It is to be determined which of 9 crystals of space group I4mm reaches an effective electron mass of 0.746 mₑ, with a tolerance of 0.020 mₑ. The calculations are run one candidate at a time in CP2K, with LDA.

For reference, band gap is listed below for all candidates, taken from calculations made earlier.

| candidate | band gap (eV) |
|---|---|
| ZnSnO2 | 1.263 |
| Mg3PbO4 | 2.372 |
| KNa2CuO2 | 1.740 |
| YScInN3 | 0.481 |
| MgSn2PbO4 | 1.581 |
| TiSnPb2O6 | 2.325 |
| LaYMgO4 | 2.602 |
| CaLaScO4 | 2.024 |
| ZrTiGe2O6 | 1.410 |

Earlier results for crystals of space group I4mm show that those with a larger band gap mostly have a larger effective electron mass. This was used to guide the choice of candidates.

KNa2CuO2 is calculated first, and its effective electron mass comes out as 0.721 mₑ.

Too low a value is found, so the search moves to a larger band gap. For CaLaScO4, with 2.024 eV, 0.629 mₑ is obtained.

The result for CaLaScO4 moved away from the target, against the rule of thumb, so the band gap is not all that counts. The search is continued. Since the value is too low, a larger band gap is looked for. Mg3PbO4 (2.372 eV) is chosen and gives 0.756 mₑ.

With 0.756 mₑ, Mg3PbO4 lies within the tolerance, and the search ends after three runs.